# Screening crystals of four elements for a target density

To find which of 10 crystals of four elements reaches a density of 7.45 g/cm³, to within 0.10 g/cm³, the candidates go through PBE+D3(BJ) calculations in GPAW one at a time.

For each candidate, the table below gives its mean atomic mass, which is known beforehand.

| candidate | structure | mean atomic mass (u) |
|---|---|---|
| PdPtTe2Se2 | Pm | 119 |
| W3MoTe2Se6 | Pm | 115 |
| HfGeSeS3 | P3m1 | 71 |
| ReWMo2S8 | Pm | 68 |
| ReW3Se6S2 | P3m1 | 106 |
| TiMoTe3S | P3m1 | 93 |
| TaBiAs2Cl2 | P-6m2 | 102 |
| Hf3Sn2Te4Se6 | P3m1 | 117 |
| Zr2Hf2SnS10 | P-3m1 | 65 |
| Hf2PS2Cl | Pm | 81 |

A pattern from earlier results for crystals of four elements helps here: those whose mean atomic mass is higher mostly have a density that is higher.

We begin with W3MoTe2Se6. Its density comes out as 8.85 g/cm³. Since the result is too high, the search turns to TiMoTe3S, whose mean atomic mass is lower at 93 u. Its result is 6.74 g/cm³. The last two results, taken along a straight line, suggest a mean atomic mass of about 100 u. Among the remaining candidates, TaBiAs2Cl2 with 102 u lies closest. Its result is 7.89 g/cm³. The search ends without a match. Going by the results so far and the rule that steered the search, the crystal sought should have a mean atomic mass between 93 u and 102 u, yet none of the untried candidates falls in that range. The closest result came from TaBiAs2Cl2, at 7.89 g/cm³.